In this example, the question is which of 12 crystals that contain chlorine has a density of states near the Fermi level of 0.71 states/eV per atom, within 0.03 states/eV per atom. We calculate the density of states near the Fermi level for one candidate at a time, using PBE in Quantum ESPRESSO. As a preparation step, all crystal structures were relaxed with PBEsol. Before starting, here is the mean atomic mass of each candidate, which is already known.

```
candidate    structure  mean atomic mass (u)
K2OsBr3Cl3        Fmm2                 68.28
Mn2NCl           P-4m2                 39.83
Tl2OsBr3Cl3       Fmm2                105.01
CsTiICl2        P4/mmm                 75.72
Mn2PCl            P3m1                 44.08
GeSnPCl            R3m                 64.44
ZrNbCl6          Fm-3m                 49.60
ZrTaCl6          Fm-3m                 60.61
Y2PICl2           Pmmm                 67.76
Li3WCl6          Fm-3m                 41.74
Mn2NCl            P3m1                 39.83
Cu2NCl            P3m1                 44.14
```

Among crystals that contain chlorine, those with a higher mean atomic mass have mostly shown a lower density of states near the Fermi level in earlier results. That rule guides the choice here.

Starting with Tl2OsBr3Cl3, the calculation yields 0.49 states/eV per atom.

Because the result is too low, we choose CsTiICl2, whose mean atomic mass of 75.72 u is lower. Its result is 0.72 states/eV per atom.

This is the crystal we were looking for, so the search is finished.